Crystals of space group C2: search for a prescribed band gap

This section describes a search among 11 crystals of space group C2 for one whose band gap equals 3.53 eV, within 0.10 eV. Each candidate is calculated individually with LDA in GPAW.

Values of the formation energy from earlier calculations are available for each candidate and are shown in the table below.

| candidate | formation energy (eV/atom) |
|---|---|
| Mg5CdTe6 | -0.733 |
| Hf3Ge3N8 | -0.981 |
| LaYNb2O8 | -3.560 |
| Al5GaSb4As2 | -0.221 |
| MgBe3Ge4P8 | -0.255 |
| Si3SnO8 | -2.659 |
| BaSr2Co3O6 | -1.910 |
| Si2CO6 | -2.425 |
| Si3Ge3N8 | -0.806 |
| Al2Ga4As3P3 | -0.409 |
| Ga2Cu2Se3S | -0.518 |

Among crystals of space group C2, a higher formation energy has mostly been found together with a smaller band gap in earlier results, and the search is directed accordingly.

The first candidate is MgBe3Ge4P8, whose band gap comes out as 0.80 eV. This is too low, so a crystal with a lower formation energy is chosen next: BaSr2Co3O6, with a formation energy of -1.910 eV/atom. It gives 0.00 eV. For BaSr2Co3O6, the value departs from the target rather than approaching it. This indicates that other factors besides the formation energy play a role. The search goes on. Being below the target, this result points to a crystal with a lower formation energy. Si3SnO8, whose formation energy is -2.659 eV/atom, gives 3.49 eV. This crystal meets the criterion, and no further candidates need to be examined.